## Finding a crystal with the right Young's modulus among crystals of space group P2_1

Here we search 11 crystals of space group P2_1 for one with a Young's modulus of 107 GPa, with a tolerance of 5 GPa. Each step is a MACE-MPA-0 calculation in MACE for a single candidate.

Here is the volume per atom for each candidate, as found in earlier calculations.

```
candidate,volume per atom (Å³)
CoNiSiGe,11.7
FeMoSi2,13.0
Fe2BSb,13.9
Ru2SiC,12.3
CoPdSiGe,13.5
MgCd2Se2S,27.8
TiNbO4,10.7
FePtSiGe,14.0
IrRuSi2,13.1
HfNbNO3,11.6
CoPtSiGe,14.0
```

A useful pattern from earlier results: among crystals of space group P2_1, a larger volume per atom mostly comes with a lower Young's modulus. We will use this as a guide.

We start with FeMoSi2. The calculation gives 228 GPa. We are above the target, so we go to FePtSiGe, whose volume per atom of 14.0 Å³ is larger. This gives 104 GPa. This lies within the tolerance, so the search ends with this crystal.